Our goal is a crystal with a bulk modulus of 59.2 GPa, within 3.0 GPa, chosen from 10 crystals that contain strontium. The calculations use PBEsol in SIESTA, and we run them for one candidate at a time.

The following table gives one value per candidate: its volume per atom, as found in earlier calculations.

| candidate | structure | volume per atom (Å³) |
|---|---|---|
| Sr4MgZnN4 | Cmmm | 19.18 |
| SrLiN | P4_2/mmc | 17.81 |
| SrCuO2 | P4/mmm | 13.08 |
| SrLi2GeS4 | I-42m | 20.52 |
| Sr2H2BrCl | P4mm | 20.03 |
| BaSrPCl | P4/mmm | 30.40 |
| SrAg2S2 | P-3m1 | 21.57 |
| SrSi2 | P4_132 | 23.04 |
| Ba2SrO3 | P-3m1 | 19.53 |
| SrFeO2 | P4/mmm | 12.93 |

Earlier calculations on crystals that contain strontium show a trend that guides our choice: crystals of this kind with a larger volume per atom mostly have a lower bulk modulus.

We start with SrCuO2, whose bulk modulus comes out as 123.7 GPa.

To bring the value down, a crystal with a larger volume per atom is needed. SrSi2, with a volume per atom of 23.04 Å³, gives 59.7 GPa.

We can stop here: this crystal meets the target of 59.2 GPa.